Matching a chosen effective hole mass within a set of crystals that contain boron

Goal of this workflow: among 15 crystals that contain boron, find one whose effective hole mass is within 0.070 mₑ of 0.601 mₑ. The candidates are calculated one at a time in VASP at the PBE level.

Here is the minimum direct gap for each candidate, as found in earlier calculations.

```
candidate   structure  minimum direct gap (eV)
LaY3B4O12         R32                    4.090
AlBO3            R-3c                    5.932
GaB2As3          Imm2                    0.813
AlB3N4           P3m1                    4.982
GaInBN3            Cm                    1.241
LiBS2           I-42d                    2.508
AgBS2           I-42d                    2.243
Y2AlBN4            Cm                    2.204
Ga2B3P2N3          Cm                    1.855
B2PN              R3m                    1.351
YScB2O6           R-3                    4.459
Ga2B3As2N3         Cm                    0.911
Ga2In3BN6          Cm                    0.393
Sc2Ga3BN6          Cm                    2.129
YGaBN3           P3m1                    1.299
```

Earlier results for crystals that contain boron show that those with a larger minimum direct gap mostly have a larger effective hole mass. This guides which candidate to try next.

We start with YScB2O6, which gives 1.642 mₑ. Too high, so we pick a candidate with a smaller minimum direct gap. B2PN has 1.351 eV and gives 0.304 mₑ. A straight line through the last two results puts the target at a minimum direct gap of about 2.041 eV. Of the candidates left, Sc2Ga3BN6 comes nearest with 2.129 eV, and it gives 0.666 mₑ. So Sc2Ga3BN6 is the crystal we were looking for, with a value of 0.666 mₑ, found in three runs.